This search covers 11 crystals with the zinc-blende structure. The goal is an isotopically pure lattice thermal conductivity at 300 K of 493 W/(m K), within 20 W/(m K). Each candidate is calculated in turn with PET-OMAD-S in UPET. Each candidate has a known Debye temperature from previous calculations. The table shows these values.

| candidate | elastic Debye temperature (K) |
|---|---|
| GaSb | 234.4 |
| BeO | 1189.1 |
| BeS | 694.4 |
| BN | 1775.3 |
| InSb | 207.1 |
| SiGe | 409.1 |
| TiC | 513.8 |
| CdSe | 177.7 |
| BP | 967.8 |
| SnC | 449.9 |
| CdTe | 157.5 |

Earlier results for crystals with the zinc-blende structure show a trend. Those with a higher Debye temperature mostly have a higher isotopically pure lattice thermal conductivity at 300 K. This trend guides the choice of candidates. Candidate one is BN. Its calculated isotopically pure lattice thermal conductivity at 300 K is 1590 W/(m K). The value is too high. The next crystal, TiC, has a lower Debye temperature of 513.8 K. The result is 84 W/(m K). By a straight line through the last two results, the target lies near a Debye temperature of 856.4 K. The next candidate is BP, with 967.8 K. It gives 497 W/(m K). This crystal reaches 493 W/(m K) within the tolerance. The search stops here.